We have been working through 15 crystals of two elements to find one with a density of 6.2 g/cm³, within 0.4 g/cm³, by calculating the density of each candidate in turn with PBE in Quantum ESPRESSO.

For each candidate we already had the mean atomic mass, as shown in the following table.

<table>
<tr><th>candidate</th><th>structure</th><th>mean atomic mass (u)</th></tr>
<tr><td>GaS</td><td>rock salt</td><td>50.89</td></tr>
<tr><td>LaSc2</td><td>cubic Laves</td><td>76.27</td></tr>
<tr><td>TaCr2</td><td>cubic Laves</td><td>94.98</td></tr>
<tr><td>LiZn</td><td>CsCl type</td><td>36.16</td></tr>
<tr><td>Ag3Au</td><td>Cu3Au type</td><td>130.15</td></tr>
<tr><td>InCu</td><td>P-3m1</td><td>89.18</td></tr>
<tr><td>NbW4</td><td>R-3m</td><td>165.65</td></tr>
<tr><td>Al2Pt</td><td>antifluorite</td><td>83.01</td></tr>
<tr><td>MnGa</td><td>CsCl type</td><td>62.33</td></tr>
<tr><td>Al2O3</td><td>Pnnm</td><td>20.39</td></tr>
<tr><td>CrB</td><td>I4_1/amd</td><td>31.40</td></tr>
<tr><td>SrPd2</td><td>cubic Laves</td><td>100.15</td></tr>
<tr><td>FeMo3</td><td>R-3m</td><td>85.92</td></tr>
<tr><td>Si9Sn</td><td>R3m</td><td>37.15</td></tr>
<tr><td>MoP2</td><td>Cmc2_1</td><td>52.63</td></tr>
</table>

Within crystals of two elements, earlier results show the mean atomic mass and the density rising together for the most part, with a higher mean atomic mass mostly meaning a higher density, and this informed the order of the search.

A first calculation, for LiZn, yielded a density of 4.1 g/cm³. As that fell short of the target, MnGa followed, a crystal with a higher mean atomic mass (62.33 u), and it gave 7.3 g/cm³. A straight line through the last two results puts the target at a mean atomic mass of about 53.33 u. Of the remaining candidates, MoP2 comes nearest with 52.63 u, and it gave 5.9 g/cm³. That matches the target of 6.2 g/cm³, and the search was complete.